Calculations with PBEsol, carried out in VASP 6.6.1, were used to determine the share of As replaced by Te at which the density of states near the Fermi level of WMoAs2P2 (Cm) equals 0.228 states/eV per atom within 0.005 states/eV per atom. The search is restricted to the computed settings, namely 0, 8.33, 12.5 and 25 %.

The first run, at 12.5 %, gives 0.275 states/eV per atom. The value is too high, and a single point does not indicate the direction of change. A second run at 25 % gives 0.321 states/eV per atom.

The last step moved away from the target, so the next run is made on the other side, at 8.33 %. It gives 0.253 states/eV per atom. On a straight line through the last two results, the target lies at approximately 2.2 %. At 0 %, the closest available setting, the value is 0.228 states/eV per atom. The result is close enough to 0.228 states/eV per atom, so no further runs are needed. The search took four runs.

For reference, every run described above is collected in the table below, in chronological order.

| share replaced (%) | DOS within 0.4 eV of the Fermi level (states/eV per atom) |
|---|---|
| 12.5 | 0.275 |
| 25 | 0.321 |
| 8.33 | 0.253 |
| 0 | 0.228 |